### Looking for a crystal with a chosen surface energy among films with (10-11) faces

Among 14 films with (10-11) faces, I searched for the one whose surface energy is 0.58 J/m², with a tolerance of 0.10 J/m². I calculated the surface energy for each candidate in turn using PBE in VASP 6.6.1.

The following table shows the mean nearest-neighbour distance of the candidates, as known from earlier calculations.

```
candidate        crystal structure    film  mean nearest-neighbour distance (Å)
B6P(10-11)                    R-3m   9.5 Å                               1.7557
In2O3(10-11)                  R-3c   9.2 Å                               2.0868
BaCd2P2(10-11)               P-3m1   6.9 Å                               2.7415
LaAl2Pb2(10-11)              P-3m1  10.9 Å                               2.9456
AgAu4(10-11)                  R-3m   5.0 Å                               2.7909
Mg3Cd(10-11)              P6_3/mmc  14.9 Å                               3.0784
AlAg(10-11)                   R-3m  10.2 Å                               2.7096
BaMg2Sb2(10-11)              P-3m1  11.2 Å                               2.9454
RhRu2(10-11)             CdI2 type  11.0 Å                               2.6061
Ag2Au(10-11)             CdI2 type   7.2 Å                               2.9059
NaSbO3(10-11)                  R-3  18.0 Å                               2.0620
CaZn2Sb2(10-11)              P-3m1   6.9 Å                               2.7523
Sb(10-11)                     R-3m   3.6 Å                               2.9894
AlCu4(10-11)                  R-3m   9.2 Å                               2.4976
```

Among films with (10-11) faces, a larger mean nearest-neighbour distance mostly goes with a lower surface energy, according to earlier results. This helped me decide which candidate to try.

The search started with B6P(10-11), whose surface energy turned out to be 3.24 J/m². Because the result was too high, I looked for a larger mean nearest-neighbour distance and chose BaMg2Sb2(10-11) at 2.9454 Å. I got 0.63 J/m². This crystal is the one I was looking for, so the search ended there.